**Selection by bulk modulus from crystals that contain indium**

For 11 crystals that contain indium I look for a bulk modulus of 53.30 GPa, allowing 7.00 GPa. The bulk modulus is calculated in UPET with PET-OMat-S+D3(BJ), one candidate after another.

The following table collects the volumes per atom of the candidates, taken from earlier calculations.

| candidate | structure | volume per atom (Å³) |
|---|---|---|
| Ga3InSbAs3 | Cm | 25.682 |
| Al5InP6 | C222 | 21.023 |
| In2SeS | Pnma | 27.965 |
| Y2In3N5 | R-3m | 13.365 |
| LiInTe2 | R3m | 31.674 |
| Al2GaIn3P6 | P3m1 | 22.794 |
| ScInN2 | C2/m | 11.975 |
| AlGa2In3N6 | P3m1 | 13.396 |
| In2SbI | P6_3mc | 40.037 |
| Sc9Al2InN12 | C2/m | 10.854 |
| Sc5GaInN7 | Cm | 11.221 |

I choose candidates with the help of earlier results for crystals that contain indium: in these, the volume per atom and the bulk modulus mostly move in opposite directions, so a larger volume per atom points to a lower bulk modulus.

A first calculation, for Al5InP6, gives a bulk modulus of 83.42 GPa. That is too high, so I turn to a crystal with a larger volume per atom: Al2GaIn3P6, whose volume per atom is 22.794 Å³. It gives 73.55 GPa. A straight line through the last two results puts the target at a volume per atom of about 26.428 Å³. Of the candidates left, Ga3InSbAs3 comes nearest with 25.682 Å³, and it gives 57.90 GPa. This crystal fits 53.30 GPa, and it ends the search after three runs.